The question is at which share of P replaced by Sb the density of GaP (zinc blende) reaches 5.601 g/cm³, within 0.070 g/cm³. Calculations with PBEsol in VASP 6.6.1 provide the answer. Calculations are available only at 0, 25, 50, 75 and 100 %, so the search is confined to these settings.

A first run at 0 % produces 4.165 g/cm³.

With the first run placed at one end of the range of settings and its result too low, the remaining candidates all lay on one side, and the following run, at 50 %, gave 5.041 g/cm³.

A straight line through the last two results reaches the target at about 82 %. The nearest available setting is 75 %, which gives 5.343 g/cm³.

Drawing a straight line through the last two points suggests a setting of about 96 %. The calculation at 100 %, the nearest possible value, gives 5.568 g/cm³.

That result falls within the tolerance, which brought the search to an end.